At which pressure does the mean nearest-neighbour distance of Ca2TaBiO6 (P2_1/c) come to 2.104 Å, within 0.003 Å? I used SevenNet-l3i5 calculations in SevenNet 0.13.0 to find out. I can only run the calculation at the following settings: 0, 4, 8 and 16 GPa.

At 0 GPa, the first run gives 2.122 Å.

So far the value is too high. Since pressure usually brings the atoms closer together, I moved to 4 GPa, which gives 2.104 Å. That result lies close enough to the target of 2.104 Å, and the search stops after two runs.